This exercise looks for an electron affinity of 4.7 eV, within 0.1 eV, among 14 films that contain aluminium. Candidates are run one after the other with rSCAN in VASP. Structure relaxation was done separately, with r2SCAN, before these runs. For each candidate the band gap is already known from previous calculations, as shown below.

\begin{tabular}{lrrr}
\hline
candidate & crystal structure & film & band gap (eV) \\
\hline
AlIn2Sb3(100) & I-4m2 & 6.8 Å & 0.319 \\
AlGaInAs3(11-20) & P3m1 & 8.2 Å & 1.435 \\
AlBN2(11-20) & R3m & 7.1 Å & 2.549 \\
Al2PN(100) & P-4m2 & 16.0 Å & 1.004 \\
Al3Sb2As(010) & Imm2 & 19.1 Å & 0.893 \\
AlB3P2N2(010) & Cm & 7.6 Å & 1.034 \\
Al4As3P(010) & Cm & 9.9 Å & 2.014 \\
Al4GaSb2As3(11-20) & R3m & 8.3 Å & 1.177 \\
InAlSb2(11-20) & P3m1 & 4.5 Å & 1.674 \\
Al3AsPN(11-20) & P3m1 & 7.3 Å & 1.675 \\
Al2GaSb2As(010) & Imm2 & 19.1 Å & 0.747 \\
AlN(10-10) & wurtzite & 16.2 Å & 3.207 \\
ScAlN2(11-20) & R3m & 8.2 Å & 2.184 \\
Al2GaInSb4(010) & Cm & 11.0 Å & 0.816 \\
\hline
\end{tabular}

Among films that contain aluminium, a larger band gap has mostly gone with a smaller electron affinity in earlier results. The search uses this to choose candidates.

First we calculate InAlSb2(11-20): the electron affinity is 3.8 eV. Since the value is below the target, the next choice is Al2GaSb2As(010), whose band gap is smaller at 0.747 eV. The result is 4.3 eV. This is too low, so the next candidate has a smaller band gap: AlIn2Sb3(100), with 0.319 eV. It gives 4.6 eV. The search ends with this crystal, which meets the target after three runs.